We search among 11 crystals of three elements for one with a minimum direct gap of 2.31 eV within 0.08 eV, computing one candidate after the other with r2SCAN+rVV10 in VASP 6.6.1. A relaxation with rev-vdW-DF2 provides the crystal structures used here. The table below lists the known mean atomic mass of each candidate.

```
candidate         mean atomic mass (u)
Pb2SeS (P4/nmm)                  131.4
GeSnS2 (Pmn2_1)                   63.9
SnPbBr4 (C2/m)                   107.6
GeSnO2 (P4mm)                     55.8
Sn2SeS (Pmn2_1)                   87.1
GaAlN2 (Pmma)                     31.2
Pb3TeO6 (P2_1/m)                  84.5
Sb2Te2Se (Cm)                    115.5
ZnSnS2 (R-3m)                     62.1
Al2B3N5 (Fmm2)                    15.6
Ge8Se7S (Pm)                      72.9
```

Among crystals of three elements, a higher mean atomic mass mostly goes with a smaller minimum direct gap, according to earlier results. This guides our choice of candidates. The first candidate is GeSnS2, and its minimum direct gap comes out as 1.30 eV. The result falls short of the target. Next comes GaAlN2, whose mean atomic mass is lower at 31.2 u, and it yields 2.33 eV. The result satisfies the target 2.31 eV, so the search ends here. It takes two runs.